**Search over pressure for a wanted mean nearest-neighbour distance of Au (fcc)**

Here the pressure is varied until the calculated mean nearest-neighbour distance of Au (fcc) lies within 0.0040 Å of 2.8620 Å. All runs use PBE+D3 in VASP. The available settings are 0, 2, 4 and 8 GPa, and runs at any other setting are not possible.

At 0 GPa, the starting point, the result is 2.8973 Å.

The value obtained so far is too high. Because pressure usually brings the atoms closer together, the search moves to 4 GPa, which gives 2.8736 Å.

The last step moved the value in the right direction but not far enough, so the next run goes further, to 8 GPa, and gives 2.8532 Å.

No available setting meets the tolerance. The target of 2.8620 Å lies between the results of the neighbouring settings 4 GPa and 8 GPa, but both miss it by too much. Of the two, 8 GPa comes closest with 2.8532 Å, and linear interpolation places the target at roughly 6.3 GPa.